## A hunt through crystals of two elements for a given density

Which of 12 crystals of two elements has a density of 10.6 g/cm³, within 0.3 g/cm³? We calculate the density for one candidate at a time, with PBE in VASP.

The table below gives the mean atomic mass of each candidate, which is known in advance.

| candidate | structure | mean atomic mass (u) |
|---|---|---|
| Mo2Si5 | P6_3/mmc | 47.5 |
| Si7P | Cmm2 | 28.4 |
| PdB3 | P4/mmm | 34.7 |
| Si4B | Im-3m | 24.6 |
| WSi | rock salt | 106.0 |
| NbI7 | Im-3m | 122.7 |
| YPb | WC type | 148.1 |
| Pb4H | P-3m1 | 166.0 |
| Ga2Mo | cubic Laves | 78.5 |
| LaTe4 | P-43m | 129.9 |
| W3C2 | P6/mmm | 115.1 |
| Y3W | Pm-3n | 112.6 |

Earlier results give a useful hint, at least for crystals of two elements. The mean atomic masses and densities mostly move together. So a candidate with a higher mean atomic mass likely has a higher density.

1. The first candidate is Si4B. Its density comes out at 3.0 g/cm³.
2. To bring the value up, we need a higher mean atomic mass. YPb has 148.1 u and gives 8.3 g/cm³.
3. The result is below the target. We turn to a crystal with a higher mean atomic mass: Pb4H, at 166.0 u. Its result is 10.4 g/cm³.

That is close enough to 10.6 g/cm³. The search among the crystals ends here.